# Searching crystals of three elements for a chosen volume per atom

To find a crystal with a volume per atom of 28.2 Å³, within 0.6 Å³, among 11 crystals of three elements, we calculate the volume per atom of the candidates one by one, with PET-OMat-S in UPET 0.3.1.

Each candidate's mean atomic mass is known in advance. Here they are.

```
candidate     structure  mean atomic mass (u)
YbAl2Sb2          P-3m1                 94.11
TbCo2Ni3           Cmmm                 75.48
Mn2InB2            Cmmm                 49.26
Si2GeSn           P-4m2                 61.88
InAg4Ge           P-6m2                103.16
TiFeSn     half-Heusler                 74.14
Sc2GaN3            C2/m                 33.61
Fe2CoNi           I-4m2                 57.33
GePb3Se4         P4/mmm                126.26
ZrMo2O8            C2/c                 37.37
ZrHfN2             R-3m                 74.43
```

Earlier results for crystals of three elements show that those with a higher mean atomic mass mostly have a larger volume per atom, and this guides the choice.

1. We start with Mn2InB2, which gives 10.6 Å³.
2. Since the value is too low, we pick a candidate with a higher mean atomic mass. That is GePb3Se4, at 126.26 u, which yields 28.4 Å³.

This crystal satisfies the requirement, and we can stop after two runs.